Let's find, for MnCl2 (R-3m), the biaxial strain in the (001) plane at which the density is 3.120 g/cm³, allowing 0.007 g/cm³ either way. The calculations are done with rVV10 in the unnamed plane-wave code. Here the choice is fixed in advance: a run is possible at -3.6, -2.4, -1.2 and 0 % and at no other setting.

Starting with 0 %, the result is 3.070 g/cm³. Here is the reasoning. The value is too low, and stretching a crystal usually lowers its density. Following that, we pick -1.2 % and get 3.116 g/cm³. That is within the tolerance, so we stop.